We calculate the minimum direct gap of 8 crystals that contain scandium one by one with PBEsol+U in the unnamed plane-wave code until one reaches 3.8 eV within 0.1 eV.

Previous calculations already determine the volume per atom for every candidate, which the table summarises.

| candidate | volume per atom (Å³) |
|---|---|
| RbScO2 (P6_3/mmc) | 16.190 |
| ScAgO2 (R-3m) | 13.525 |
| CuScO2 (R-3m) | 12.609 |
| CuScO2 (P6_3/mmc) | 12.609 |
| LiScO2 (R-3m) | 12.326 |
| ScAuO2 (R-3m) | 13.539 |
| LiScO2 (P6_3/mmc) | 12.327 |
| ScAuO2 (P6_3/mmc) | 13.536 |

Earlier results establish a rule that holds for crystals that contain scandium: as the volume per atom rises, the minimum direct gap mostly falls. This rule steers the search.

Our first calculation, for ScAuO2 (R-3m), gives a minimum direct gap of 1.8 eV. To bring the result up, we take a crystal with a smaller volume per atom, namely LiScO2 (R-3m) at 12.326 Å³. Its result is 3.8 eV. With this value within the tolerance, the search has found its crystal after two runs.